Among 11 point defects in crystals that contain nitrogen, one with a substitution energy of 2.878 eV, within 0.200 eV, was sought. Candidates were calculated one after another with PBEsol, using VASP 6.6.1. Earlier calculations had given the change in volume per atom for each candidate, listed in the table below.

| candidate | crystal structure | defect | change in volume (%) |
|---|---|---|---|
| Zr2InN | P6_3/mmc | Mo-doped, cell of 32 atoms | −1.273 |
| TaNbN2 | Pmm2 | O-doped, cell of 24 atoms | 0.166 |
| B4PN3 | Cm | C-doped, cell of 40 atoms | 0.996 |
| Sc2InN3 | Immm | C-doped, cell of 30 atoms | 0.756 |
| Zr3CN2 | I4/mmm | B-doped, cell of 30 atoms | 1.268 |
| Mg2SiSnN4 | I-4 | Sb-doped, +3% biaxial strain in the (001) plane, cell of 32 atoms | 4.045 |
| Zr2TaNbN4 | Pmm2 | Ti-doped, cell of 32 atoms | −0.499 |
| HfTiN2 | P4/mmm | Ta-doped, cell of 32 atoms | −0.602 |
| Zr3TiN4 | P4/mmm | Cl-doped, cell of 32 atoms | 3.194 |
| Ti4CN | I-4m2 | B-doped, cell of 30 atoms | 1.286 |
| InAlN2 | Cm | C-doped, +1% biaxial strain in the (10-10) plane, cell of 32 atoms | 0.153 |

Among point defects in crystals that contain nitrogen, a larger change in volume per atom had mostly gone with a higher substitution energy in earlier results. The choice was guided by this. The search began with C-doped B4PN3, which gave 2.443 eV. The result was too low, so a crystal with a larger change in volume per atom was taken next: B-doped Ti4CN, whose change in volume per atom is 1.286 %. It gave 3.973 eV. To bring the value down, B-doped Zr3CN2 was calculated next, its change in volume per atom being 1.268 % and thus smaller. The result was 2.833 eV. The search ended here, since this was the crystal that had been sought.